Which pressure gives HfTiSn2O6 (I4mm) a lattice parameter a of 5.4906 Å, within 0.0050 Å? This is found by calculation, with PBEsol in GPAW. The choice is restricted to 0, 4, 8 and 12 GPa.

First run at 8 GPa: the result is 5.5299 Å.

The value so far is too high. Since pressure usually shortens the lattice parameters, the next setting is 12 GPa, on the side this points to. It gives 5.4919 Å. 12 GPa is the answer, with 5.4919 Å. In total the search used two runs.